# Screening crystals of space group P4/nmm that contain oxygen for a target band gap

Using VASP with r2SCAN, the band gap is calculated for one of 14 crystals of space group P4/nmm that contain oxygen after another, until one comes within 0.200 eV of 1.044 eV. The structures used here come from an earlier relaxation with PBEsol.

The table below gives the known mean atomic mass for each candidate.

| candidate | mean atomic mass (u) |
|---|---|
| NdFeAsO | 72.8 |
| LaCuSO | 62.6 |
| BiClO | 86.8 |
| VCuTeO | 64.5 |
| LaBiSe2O | 104.4 |
| HfSiO | 74.2 |
| NdClO | 65.2 |
| Sb2PClO | 65.2 |
| NaLaMoO5 | 42.2 |
| NbPO5 | 29.1 |
| Bi2Se2O | 118.4 |
| BaSrZrHfO6 | 59.1 |
| NbNO5 | 26.7 |
| NbAsO5 | 35.4 |

The choice here is guided by earlier results for crystals of space group P4/nmm that contain oxygen, where a higher mean atomic mass has mostly come with a smaller band gap.

Starting with NbNO5, the calculation gives 2.454 eV.

That is too high, so the next candidate has a higher mean atomic mass: BaSrZrHfO6, with 59.1 u. It gives 3.988 eV.

This does not follow the rule of thumb: BaSrZrHfO6 moves away from the target. Other factors besides the mean atomic mass play a part, so more candidates are tried. Since the result is above the target, a crystal with a higher mean atomic mass comes next. LaBiSe2O, at 104.4 u, gives 0.908 eV.

That is close enough to 1.044 eV, which makes this the crystal the search was after.